Here the goal is a maximum zone-centre phonon frequency without LO shift of 409.32 cm⁻¹, to within 40.00 cm⁻¹, among 14 crystals that contain calcium. I did the calculations one by one with PET-OMAD-S in UPET 0.3.1. For each candidate, the volume per atom is known from earlier calculations and is shown below.

```json
[
  {"candidate": "CaPd2Si2 (I4/mmm)", "volume per atom (Å³)": 17.009},
  {"candidate": "CaMgSi2O6 (R-3)", "volume per atom (Å³)": 11.146},
  {"candidate": "CaTl3 (Cu3Au type)", "volume per atom (Å³)": 26.985},
  {"candidate": "CaZrSi2Ge2 (Imm2)", "volume per atom (Å³)": 19.512},
  {"candidate": "Ca2GaSb (Amm2)", "volume per atom (Å³)": 26.942},
  {"candidate": "CaTl (CsCl type)", "volume per atom (Å³)": 28.001},
  {"candidate": "CaMgTe4 (P2_1/c)", "volume per atom (Å³)": 31.407},
  {"candidate": "CaN2 (I4/mmm)", "volume per atom (Å³)": 12.352},
  {"candidate": "CsCaIBr2 (P4/mmm)", "volume per atom (Å³)": 38.817},
  {"candidate": "CaGaSiH (P3m1)", "volume per atom (Å³)": 16.449},
  {"candidate": "CaGaGeH (P3m1)", "volume per atom (Å³)": 16.930},
  {"candidate": "Ca2GaGe (Amm2)", "volume per atom (Å³)": 24.667},
  {"candidate": "CaMoPb2O6 (Fm-3m)", "volume per atom (Å³)": 14.039},
  {"candidate": "BaCaMg4As4 (P2/m)", "volume per atom (Å³)": 24.809}
]
```

I chose the next candidate using a trend from earlier results: for crystals that contain calcium, a larger volume per atom mostly means a lower maximum zone-centre phonon frequency without LO shift.

The first run, on CaTl3, gives 143.27 cm⁻¹.

To bring the value up, Ca2GaGe is chosen for its smaller volume per atom (24.667 Å³). Result: 214.03 cm⁻¹.

Linearly, the last two results point to a volume per atom of about 18.270 Å³. The nearest remaining crystal is CaZrSi2Ge2 with 19.512 Å³. It comes out at 405.32 cm⁻¹.

This crystal is the one I was searching for.